At what biaxial strain in the (100) plane does the minimum direct gap of Al2Cu2TeS3 (C2) come to 1.86 eV, within 0.01 eV? Calculations with mBJ in VASP 6.6.1 answer this. All calculations start from crystal structures relaxed with r2SCAN. The available settings are limited to 0, +0.75, +1.5 and +2.25 %.

Starting at 0 %, the result is 1.89 eV. The value from the first run, made at one end of the range of settings, is too high. The remaining candidates all lie on one side of it. Taking +0.75 % next, we get 1.86 eV. This is close enough to the target, and no further runs are needed.